## Selection of a crystal by minimum optical phonon frequency from crystals of three elements

The aim is to find, among 11 crystals of three elements, one with a minimum optical phonon frequency of 45 cm⁻¹, within 3 cm⁻¹. Candidates are calculated one after the other with revPBE+D3 in SIESTA.

From earlier calculations, the mean nearest-neighbour distance is known for each candidate. The values are:

```json
[
  {"candidate": "Zn2SeS (P-4m2)", "mean nearest-neighbour distance (Å)": 2.3590},
  {"candidate": "MgSiAs2 (I-42d)", "mean nearest-neighbour distance (Å)": 2.4337},
  {"candidate": "Ga2TeSe (R3m)", "mean nearest-neighbour distance (Å)": 2.5330},
  {"candidate": "MgZnO2 (Pmn2_1)", "mean nearest-neighbour distance (Å)": 2.0008},
  {"candidate": "SrSnO3 (Imma)", "mean nearest-neighbour distance (Å)": 2.1829},
  {"candidate": "Zn2CdTe3 (C222_1)", "mean nearest-neighbour distance (Å)": 2.6941},
  {"candidate": "InCuSe2 (I-42d)", "mean nearest-neighbour distance (Å)": 2.4800},
  {"candidate": "AlGaO3 (R3c)", "mean nearest-neighbour distance (Å)": 1.8931},
  {"candidate": "RbLuSe2 (R-3m)", "mean nearest-neighbour distance (Å)": 3.0020},
  {"candidate": "MgAgP (Pnma)", "mean nearest-neighbour distance (Å)": 2.5667},
  {"candidate": "Sr2CaO3 (P-3m1)", "mean nearest-neighbour distance (Å)": 2.5138}
]
```

Previous results on crystals of three elements indicate that the minimum optical phonon frequency is mostly lower when the mean nearest-neighbour distance is larger. This trend directs the search.

The first candidate is SrSnO3. Its minimum optical phonon frequency comes out as 65 cm⁻¹. This is too high, so the next candidate has a larger mean nearest-neighbour distance: MgSiAs2, with 2.4337 Å. It gives 78 cm⁻¹. MgSiAs2 moved the value away from the target. The mean nearest-neighbour distance is therefore not the only factor, and the search continues. Since the value is above the target, the search moves to a larger mean nearest-neighbour distance. Zn2CdTe3, at 2.6941 Å, yields 22 cm⁻¹. Fitting a straight line to the last two points places the target near a mean nearest-neighbour distance of 2.5872 Å. MgAgP, with 2.5667 Å, is nearest among those left and yields 18 cm⁻¹. Contrary to the rule of thumb, MgAgP lies further from the target. Factors other than the mean nearest-neighbour distance play a part. The search goes on. Since the value is below the target, the search moves to a smaller mean nearest-neighbour distance. InCuSe2, at 2.4800 Å, yields 45 cm⁻¹. The crystal meets the criterion, so no further candidate is needed. Total: five runs.